Using UPET at the PET-OMat-S level, we searched for the biaxial strain in the (100) plane giving InAlSb2 (Cm) a density of 6.077 g/cm³, within 0.008 g/cm³. We can carry out calculations at -1, -0.5, 0, +0.5 and +1 %, and at no other settings.

The first run, at −1 %, gives 6.209 g/cm³. Because stretching a crystal usually lowers its density, a result that is too high calls for a move towards −0.5 %. That run gives 6.164 g/cm³.

A straight line through the last two runs reaches the target at about +0.47 %. The nearest available setting is +0.5 %, which gives 6.081 g/cm³. This meets the target: +0.5 % gives 6.081 g/cm³, after three runs in all.

The runs described above are listed below in the order in which they were carried out.

| strain (%) | density (g/cm³) |
|---|---|
| −1 | 6.209 |
| −0.5 | 6.164 |
| 0.5 | 6.081 |